## Which biaxial strain in the (0001) plane gives TiSiC2 (R3m) the isotopically pure lattice thermal conductivity at 300 K we want?

I want the isotopically pure lattice thermal conductivity at 300 K of TiSiC2 (R3m) to come to 180.76 W/(m K), within 3.00 W/(m K), and I search for the biaxial strain in the (0001) plane that achieves this with PET-MAD-S 1.6+D3(BJ) calculations in UPET. You can choose among -1, 0, +1 and +2 %, since these are the settings at which runs can be done.

Starting at -1 %, I obtain 192.46 W/(m K). My first run already used a setting at one end of the range, and its value came out too high. That leaves only settings on one side, so I try 0 % next. It gives 179.13 W/(m K). This is within the tolerance of the target, so I stop here after two runs. Exactly 180.76 W/(m K) would lie at about -0.12 %, interpolating between the runs.